An electron affinity of 3.56 eV is wanted, within 0.10 eV. The candidates are 15 films with (11-20) faces. Each is calculated in turn, with PBEsol in SIESTA. The crystal structures were relaxed beforehand with LDA. This is a different method. Earlier calculations give the following values of band gap for the candidates.

| candidate | crystal structure | film | band gap (eV) |
|---|---|---|---|
| GaInN2(11-20) | – | 8 Å, In at the surface | 0.87 |
| GaInSbAs(11-20) | P3m1 | 4.3 Å | 1.46 |
| KScO2(11-20) | R-3m | 7.9 Å | 3.11 |
| Y2ScInN4(11-20) | R-3m | 5.0 Å | 0.28 |
| BaCa2Sb2(11-20) | P-3m1 | 5.1 Å | 1.74 |
| NaNbO3(11-20) | R3c | 5.4 Å | 3.32 |
| GaAuTe2(11-20) | P3m1 | 8.8 Å | 0.88 |
| Sc2Ga5In3N10(11-20) | – | 8 Å, Sc at the surface | 1.57 |
| ScInO3(11-20) | R-3 | 10.7 Å | 2.38 |
| In3AsP2(11-20) | P3m1 | 4.2 Å | 1.72 |
| CdPbTe2(11-20) | R-3m | 4.4 Å | 1.05 |
| Zn5TeSe4(11-20) | R3m | 8.0 Å | 2.16 |
| CdHgTeSe(11-20) | P3m1 | 8.8 Å | 1.34 |
| GaP(11-20) | wurtzite | 7.6 Å | 1.71 |
| Al2Ga5In3N10(11-20) | – | 8 Å, Al at the surface | 1.17 |

The choice is guided by earlier results for films with (11-20) faces. In these, a larger band gap mostly went with a smaller electron affinity.

First, GaAuTe2(11-20) is calculated. The result is 4.06 eV. Too high a value is found. Next comes Al2Ga5In3N10(11-20), whose band gap is larger, at 1.17 eV. The result is 4.28 eV. For Al2Ga5In3N10(11-20), the value moved the wrong way. The band gap is therefore not the only factor. The search goes on. As the result exceeds the target, the next candidate should have a larger band gap. GaP(11-20), at 1.71 eV, is chosen and yields 3.76 eV. The last two results are joined by a straight line. It meets the target near a band gap of 1.92 eV. So BaCa2Sb2(11-20) is taken, at 1.74 eV, and gives 1.56 eV. This is too low. So a crystal with a smaller band gap is taken next: In3AsP2(11-20), with 1.72 eV. It gives 3.52 eV. The crystal sought has therefore been found.